The aim was to find the strain along [100] under uniaxial stress at which the transverse strain of WMoN2 (Imm2) reached 0.198 %, within 0.020 %. This was answered with r2SCAN calculations in VASP 6.6.1. No runs were possible between or beyond the listed settings, which were -1, -0.5, +0.5 and +1 %.

The search began at +1 %, which gave -0.226 %. With the value so far too low, the search moved to the side indicated by the physics, because a crystal that is stretched in one direction usually shrinks across it. The run at -0.5 % gave 0.107 %. The last two runs, joined by a straight line, met the target near -0.91 %. The next run used -1 %, as near as was available, and gave 0.186 %. The value lay within the tolerance, which ended the search.